Using VASP and PBEsol, a series of runs was performed on BaAg2O2 (I4_1/amd) to locate the biaxial strain in the (110) plane at which its minimum direct gap equals 1.844 eV within 0.005 eV. Results can be obtained at -0.5, 0, +0.5 and +1 %, but not at intermediate or further settings.

Starting at 0 %, the calculation returns 1.827 eV. The result lies too low, and one run alone does not indicate the direction of change. A second calculation at -0.5 % yields 1.841 eV. As this lies within the tolerance around the target value, 1.844 eV, the search stops here after two runs.